Finding the share of Al replaced by Ga for a set volume per atom in AlSb (zinc blende)

The search varies the share of Al replaced by Ga until the volume per atom of AlSb (zinc blende) matches 30.121 Å³ within 0.010 Å³, using PBE in VASP. Only the settings 0, 25, 50, 75 and 100 % are available for this search.

The first run, at 75 %, gives 30.047 Å³. This is below the target. One run does not show which way to move, so a second run follows at 25 %. It gives 30.195 Å³.

A straight line through the last two runs reaches the target at about 50 %. The nearest available setting is 50 %, and it gives 30.124 Å³. This meets the target of 30.121 Å³ within the tolerance, so no further run follows.